For HfSiC2 (P3m1), the aim was to find the strain along [0001] under uniaxial stress at which the band gap reaches 1.01 eV, to within 0.02 eV. The calculations were made with PBE in SIESTA. The calculations used crystal structures that had previously been relaxed with PBEsol. Only the settings -2, -1, 0, +1 and +2 % can be run, and no values in between.

The first run, at 0 %, gave 1.23 eV. Since the value was too high and the direction was not yet known, I made a second run at -2 %, obtaining 1.45 eV. On a straight line through the two latest runs, the target falls at about +2.0 %. The run at +2 %, the closest available, gave 1.02 eV. With this result the target is met within the tolerance, after three runs.